Which strain along [110] under uniaxial stress brings the uniaxial stress of W7Mo (P-4m2) to 9.115 GPa, within 0.900 GPa, was established by successive r2SCAN calculations with VASP. Calculations are available only at -3, -1.5, +1.5 and +3 %, so the search is confined to these settings.

A first run at −1.5 % produces −4.821 GPa.

Because more stretching needs more tensile stress, a result that is too low points to the side of the range where +3 % lies, and the run at that setting gave 8.533 GPa.

This is close enough to the target of 9.115 GPa, and the search ended after two runs.